### Picking a crystal by its Debye temperature: a look at crystals of space group Cm

Here the goal is a Debye temperature of 316.2 K, to within 10.0 K, and the candidates are 11 crystals of space group Cm. Using PET-OMat-S in UPET, we calculate them one at a time. Here is the known mean atomic mass for each candidate:

```
candidate     mean atomic mass (u)
Ga4In2As3N3                   64.6
Mg3ZnCd2Te6                   94.1
Ta2NbPO10                     46.1
HfVO4                         48.9
ScAlIn2N4                     44.7
MnZn2Cd3O6                    51.6
YSc2Al3N6                     28.7
In4SbAsP2                     89.7
Bi2Sb2Te3Se3                 128.1
AlGa6SbAs6                    72.6
SiGe5Sn6                      92.0
```

The choice is guided by a pattern seen earlier in crystals of space group Cm. Those whose mean atomic mass is higher mostly have a lower Debye temperature.

We start with SiGe5Sn6, which comes out at 247.6 K. That is too low, so the next pick has a lower mean atomic mass: AlGa6SbAs6, at 72.6 u. It gives 309.7 K. This crystal fits the target of 316.2 K, and the search ends here.